The search looks among 11 crystals that contain germanium for one with a minimum direct gap of 1.48 eV, within 0.20 eV. Each candidate is calculated in turn with HSE03 in VASP 6.6.1. Before the calculations, all structures were relaxed with PBE. The mean atomic mass of each candidate is already known. It is listed below.

| candidate | structure | mean atomic mass (u) |
|---|---|---|
| HfGe3Sn4 | P3m1 | 109 |
| GeSnO4 | Pnc2 | 43 |
| Si3Ge7 | Cm | 59 |
| SiGe | Imm2 | 50 |
| GeSnS2 | Cm | 64 |
| CaMoGeO6 | P312 | 34 |
| Si5GeN8 | Pm | 23 |
| MgZnGe2O6 | R3 | 33 |
| BaMoGeO6 | P312 | 45 |
| Si2GeN4 | R3m | 26 |
| Si2GeN4 | P2_1/m | 26 |

Earlier results for crystals that contain germanium show that those with a higher mean atomic mass mostly have a smaller minimum direct gap. This trend guided the choice of candidates.

First, Si2GeN4 (P2_1/m) is tried. It gives a minimum direct gap of 4.92 eV.

The result is too high. The next crystal, GeSnS2, has a higher mean atomic mass of 64 u. It yields 0.36 eV.

A linear estimate from the last two results gives a mean atomic mass of about 55 u. The closest remaining crystal is Si3Ge7, at 59 u. Its result is 1.18 eV.

This lies below the target. A lower mean atomic mass is needed. SiGe has 50 u and gives 1.60 eV.

The crystal meets the condition. The search took four runs.